Target: a minimum direct gap of 3.116 eV within 0.100 eV, among 12 crystals of three elements. Each candidate is calculated in turn with SCAN0 in VASP. Before these calculations, each structure was relaxed with r2SCAN. Already known for all candidates is the mean atomic mass:

| candidate | structure | mean atomic mass (u) |
|---|---|---|
| TiGeO4 | Pmc2_1 | 31 |
| TiZnF6 | R-3 | 28 |
| NaInO2 | I-42d | 42 |
| LiMgAs | half-Heusler | 35 |
| Al2BAs3 | P3m1 | 48 |
| SrTiO3 | R3c | 37 |
| MgHgSe2 | I-42d | 96 |
| MgCd3O4 | Pmmm | 53 |
| CaTiO3 | R3c | 27 |
| HfTiO4 | Pmc2_1 | 48 |
| Zn2CdTe3 | P3m1 | 104 |
| TiZnBr6 | R-3 | 74 |

The choice is guided by earlier results for crystals of three elements: where the mean atomic mass is higher, the minimum direct gap is mostly smaller.

For MgHgSe2, the first candidate, the minimum direct gap is 2.423 eV. To bring the value up, TiZnBr6 with a lower mean atomic mass (74 u) is calculated next: 3.186 eV. With the result inside the tolerance of the target, this crystal is the one sought. The search took two runs.